# Search for the strain along [010] under uniaxial stress at which In5As2P3 (Cm) reaches a set density

At which strain along [010] under uniaxial stress does the density of In5As2P3 (Cm) come to 5.137 g/cm³, within 0.005 g/cm³? I settle this with PET-OMAD-S calculations in UPET 0.3.1. The protocol allows runs at -2.4, -1.2, 0, +1.2 and +2.4 % and at no other settings.

At +1.2 %, the first calculation yields 5.095 g/cm³. The result so far is too low. Since stretching a crystal usually lowers its density, I move to −1.2 %, which gives 5.148 g/cm³. With the target between the values at −1.2 % and +1.2 %, the next run is at 0 %. It yields 5.121 g/cm³. The search ends without a match. Neighbouring settings −1.2 % and 0 % bracket the target of 5.137 g/cm³, yet both results stay outside the tolerance. I record −1.2 % as the closest, with 5.148 g/cm³, and note that linear interpolation puts the target at about −0.7 %.